### Finding the strain along [0001] under uniaxial stress at which AlCuAg (P3m1) reaches a target Fermi velocity

The target for AlCuAg (P3m1) is a Fermi velocity of 9.037 ×10⁵ m/s, within 0.010 ×10⁵ m/s. The setting to find is the strain along [0001] under uniaxial stress, and PBE calculations in FLEUR MaX-R8.1 are used for it. The crystal structures were relaxed beforehand with PBEsol. The choice is limited to -2.4, -1.2, 0, +1.2 and +2.4 %. Settings in between can't be run.

A first run at +1.2 % comes out at 9.289 ×10⁵ m/s.

The value is above the target. To see which way the setting acts, we try 0 % and get 9.231 ×10⁵ m/s.

Closer, but not there yet. We continue to -1.2 % and get 9.146 ×10⁵ m/s.

The linear estimate from the last two runs is about -2.7 %. The closest available setting is -2.4 %, and it gives 9.035 ×10⁵ m/s.

That is within the tolerance, so the search stops here.

Every calculation mentioned above appears below, in running order.

```
strain (%),mean Fermi velocity (×10⁵ m/s)
1.2,9.289
0,9.231
-1.2,9.146
-2.4,9.035
```